Find the strain along [100] under uniaxial stress at which Cr2Al (I4/mmm) has a transverse strain of 0.29 %, within 0.05 %. The runs use r2SCAN+rVV10 in the unnamed code. The available settings are limited to -2, -1, +1 and +2 %.

We begin at +2 % and obtain -0.54 %. Because a crystal that is stretched in one direction usually shrinks across it, a result that is too low calls for -1 % next. It gives 0.27 %. This matches 0.29 % within the tolerance, which ends the search.